We look for the thickness of a film with (110) faces at which AlAs (zinc blende) has a mean nearest-neighbour distance of 2.4426 Å, within 0.0020 Å. The runs use PET-MAD-S 1.6 in UPET. Admissible settings: 4.1, 10.1, 16.2 and 22.3 Å. No intermediate values can be computed.

The first run, at 22.3 Å, gives 2.4472 Å.

The first run lies at a limit of the range, and its result is too high. Only one direction is left. The run at 16.2 Å gives 2.4431 Å. The result lies within the tolerance, and the search stops here, after two runs.